## Biaxial strain in the (110) plane as a means to set the density of MgAg (CsCl type)

For MgAg (CsCl type), the density is to reach 6.05 g/cm³, within 0.01 g/cm³. The biaxial strain in the (110) plane needed for this is found with PBEsol calculations in the unnamed code. The calculations cover only the settings 0, +0.8, +1.6 and +2.4 %.

The first setting is 0 %. It gives 6.20 g/cm³. The next run uses +0.8 % and gives 6.13 g/cm³. This choice follows from the last result, which was too high, and from the fact that stretching a crystal usually lowers its density.

A straight line through the last two points crosses the target at about +1.71 %. The run at +1.6 %, the nearest setting, gives 6.07 g/cm³. The direction was right, but the step was too small. A run further on, at +2.4 %, gives 6.01 g/cm³. The settings +1.6 % and +2.4 % are neighbours. The target of 6.05 g/cm³ lies between their results. Neither result is within the tolerance. The closest is +1.6 %, with 6.07 g/cm³. A straight line between the two results reaches the target at about +1.87 %.

The table that follows summarises the runs. Their order is the order of calculation.

| strain (%) | density (g/cm³) |
|---|---|
| 0 | 6.20 |
| 0.8 | 6.13 |
| 1.6 | 6.07 |
| 2.4 | 6.01 |